Goal: a shear modulus of 160.91 GPa, within 5.00 GPa. Candidates: 9 crystals that contain tantalum. Method: PET-OMAD-S in UPET 0.3.1, one candidate per run.

Earlier calculations provide the formation energy. The table shows it for each candidate.

| candidate | structure | formation energy (eV/atom) |
|---|---|---|
| YTaB4 | Pmmm | -0.736 |
| TiTa2MoSi4 | Pmm2 | -0.401 |
| TaNbRu2 | P4/mmm | -0.258 |
| Ta2Nb4C3 | P-3m1 | -0.581 |
| Ta2VC3 | Immm | -0.600 |
| ZrTiTaAl5 | P4/mmm | -0.347 |
| TaV3 | Fm-3m | 0.040 |
| TaNbAs2 | Pm | -0.008 |
| Hf2TaNbC4 | I4/mmm | -0.867 |

For crystals that contain tantalum, those with a higher formation energy mostly have a lower shear modulus. This guides the choice.

First candidate: TaNbRu2. Result: 75.80 GPa. Below the target. The next candidate, YTaB4, has a lower formation energy of -0.736 eV/atom. It gives 187.16 GPa. A linear estimate from the last two results gives a formation energy of about -0.623 eV/atom. The closest remaining candidate is Ta2VC3 (-0.600 eV/atom). Its result is 162.85 GPa. So this is the crystal we wanted. It meets 160.91 GPa.